Calculations with LDA in SIESTA 5.4.2 determine the biaxial strain in the (0001) plane at which Mg6ZnO7 (R-3m) has a minimum direct gap of 3.20 eV, to within 0.01 eV. All crystal structures come from a prior relaxation with PBE. The available settings are limited to -1.2, 0, +1.2 and +2.4 %.

First run, at 0 %: 3.38 eV. Above target, direction not yet known. A second run at -1.2 % yields 3.46 eV. From a straight line through the two latest results, the target is expected near +2.7 %. At +2.4 %, the nearest setting available, the result is 3.20 eV. The target was 3.20 eV. This result is within tolerance, and the search stops here.

Runs, in order of execution:

| strain (%) | minimum direct gap (eV) |
|---|---|
| 0 | 3.38 |
| -1.2 | 3.46 |
| 2.4 | 3.20 |